Calculations with PBE in GPAW are used to find the thickness of a film with (010) faces for which TiRe (Cmmm) attains a mean nearest-neighbour distance of 2.648 Å, to within 0.002 Å. The settings considered here are restricted to 4.6, 9.1, 13.7 and 18.2 Å.

An initial run is made at 18.2 Å and results in 2.652 Å. Since the result at the outermost setting already exceeded the target, only settings on one side were left. The calculation was then repeated with 9.1 Å, which gave 2.640 Å. As 9.1 Å and 18.2 Å give values on either side of the target, the setting 13.7 Å between them is examined, yielding 2.648 Å. This lies within the tolerance, and the search was concluded after three runs.